Finding a crystal with the right minimum direct gap among crystals of space group I4_1/amd

Let's find a crystal among 12 crystals of space group I4_1/amd whose minimum direct gap is 5.72 eV, within 0.20 eV. We run VASP with mBJ on one candidate at a time. These calculations use structures that were relaxed with a different method, r2SCAN.

The table below gives the mean atomic mass of each candidate, which we know in advance.

| candidate | mean atomic mass (u) |
|---|---|
| LuVO4 | 48 |
| BaCu2O2 | 59 |
| LiGaO2 | 27 |
| TiO2 | 27 |
| LuVSe4 | 90 |
| HfZnN2 | 68 |
| CaCu2O2 | 40 |
| ScPO4 | 23 |
| CaZnO2 | 34 |
| SrCu2O2 | 49 |
| LuVS4 | 59 |
| LiAlO2 | 16 |

For crystals of space group I4_1/amd, earlier results suggest that a higher mean atomic mass mostly goes with a smaller minimum direct gap. That tells us which candidate to try.

1. We begin with LuVSe4. The calculation gives 0.78 eV.
2. This is below the target. The next crystal is CaCu2O2, whose mean atomic mass of 40 u is lower. It gives 1.97 eV.
3. With the value below the target, ScPO4 is tried next for its lower mean atomic mass of 23 u. The result is 5.89 eV.

This is the one, so we stop the search here.